The question was at which share of Zn replaced by Cd the lattice parameter c of ZnS (wurtzite) reached 6.55 Å, within 0.03 Å. It was answered with PET-OMat-S+D3(BJ) calculations in UPET. Runs were available for 0, 33.3, 66.7, 83.3 and 100 %, and only for these.

The run at 33.3 % came first and yielded 6.39 Å. The value was below the target. With one run only the direction was unknown, so 66.7 % was tried next, giving 6.56 Å. This result, 6.56 Å at 66.7 %, met the target, and the search stopped after two runs. Interpolated between the runs, exactly 6.55 Å would have been reached at about 64.7 %.